The density of FeCo2Ni (C2/m) depends on the strain along [010] under uniaxial stress. We look for the strain along [010] under uniaxial stress at which it equals 8.69 g/cm³, within 0.01 g/cm³. All runs use EAM in LAMMPS 22 Jul 2025. Runs are possible only at the settings -1.5, 0, +1.5 and +3 %.

We begin at +1.5 %. The result is 8.61 g/cm³. We have a value that is too low. It is known that stretching a crystal usually lowers its density. That points the search toward 0 %. With 0 % we obtain 8.65 g/cm³. A linear estimate from the last two runs gives about -1.5 %. The nearest setting we can use is -1.5 %. There the value is 8.69 g/cm³. This lies within the tolerance, so we are done.